### Finding the biaxial strain in the (0001) plane that gives LaMg2TaO6 (R-3) the wanted mean nearest-neighbour distance

The question is simple to state: what biaxial strain in the (0001) plane gives LaMg2TaO6 (R-3) a mean nearest-neighbour distance of 2.0434 Å, to within 0.0020 Å? Calculations with MACE-MPA-0 in MACE provide the answer. I can only run the calculation at the following settings: -2, -1, 0, +1 and +2 %.

At 0 % the calculation gives 2.0619 Å.
My result is too high at this point. Since stretching a crystal usually moves its atoms apart, the next setting should be -2 %. It gives 2.0433 Å.
The result is close enough to the target, so I end the search after two runs.
To hit 2.0434 Å exactly, interpolation between the runs points to about -1.99 %.